Among 12 crystals that contain aluminium, we seek one with an estimated Vickers hardness of 4.7 GPa (within 0.1 GPa). Candidates are calculated singly, with PBE+D4 in CP2K, until one meets this.

For each candidate, the volume per atom is already known from previous calculations. These values are collected below.

```
candidate           volume per atom (Å³)
Al3InSb2As2 (Amm2)                 27.31
Al2AsP (R3m)                       21.50
AlP (wurtzite)                     20.28
Al3AsP2 (Imm2)                     21.10
Al3SbAs2 (I-4m2)                   24.83
Al3AsP2 (I-4m2)                    21.11
Al3BSb2As2 (Amm2)                  23.24
Al2SbP (P-4m2)                     24.39
Al2PN (Pmc2_1)                     14.62
Al3SbAsP (Cm)                      23.80
AlIn2AsP2 (P3m1)                   24.74
Al2SbAs (P3m1)                     25.96
```

For crystals that contain aluminium, previous results indicate that the estimated Vickers hardness is mostly lower where the volume per atom is larger. The search makes use of this when choosing the next crystal. Starting with Al2PN, we obtain an estimated Vickers hardness of 10.2 GPa. The result is above the target. We therefore move to a larger volume per atom and take Al3InSb2As2 (27.31 Å³), which gives 4.7 GPa. That matches the target, 4.7 GPa, and the search ends here.